The aim here is to find the strain along [100] under uniaxial stress at which the transverse strain of In4Sb2AsP (Pm) reaches 0.7 % within 0.1 %, using PBE calculations in VASP. Runs are available at -2, -1, +1 and +2 % and at no other settings, which means the setting in question can only be one of these.

The initial run is made at −1 % and gives 0.3 %. It is known that a crystal that is stretched in one direction usually shrinks across it. With the current value too low, this pointed the search toward −2 %, and the run there gave 0.7 %. This lies within the tolerance, so the search ends here after two runs.